### Finding a chosen ionisation energy among films with (110) faces that contain hydrogen

Goal: among 10 films with (110) faces that contain hydrogen, find one with an ionisation energy of 2.63 eV (tolerance 0.10 eV). Each candidate is calculated separately in GPAW at the PBEsol level. From previous calculations, the band gap of each candidate is listed below.

| candidate | crystal structure | film | band gap (eV) |
|---|---|---|---|
| Ca3SnH2(110) | Cmcm | 20.7 Å | 0.191 |
| NaHO(110) | P2_1/m | 9.4 Å | 2.933 |
| MgZnHF3(110) | Cmcm | 13.5 Å | 5.090 |
| Na2PtH6(110) | Fm-3m | 7.7 Å | 3.580 |
| LiH(110) | rock salt | 12.6 Å | 2.693 |
| CaHF(110) | half-Heusler | 11.5 Å | 3.948 |
| CaH2(110) | fluorite | 17.1 Å | 0.245 |
| RbH(110) | rock salt | 6.3 Å | 1.910 |
| KHS(110) | P2_1/m | 9.5 Å | 3.201 |
| Ba2PtH6(110) | Cmce | 8.2 Å | 1.958 |

For films with (110) faces that contain hydrogen, earlier results link a larger band gap with a higher ionisation energy in most cases. Candidates are picked with this in mind.

The first calculation, for NaHO(110), gives 4.30 eV.

Since the value is too high, a crystal with a smaller band gap is chosen next. This is RbH(110), with 1.910 eV, and it gives 3.06 eV.

The result is above target. Next comes CaH2(110), whose band gap is smaller at 0.245 eV, and it gives 2.68 eV.

It meets the target of 2.63 eV. This is the crystal sought.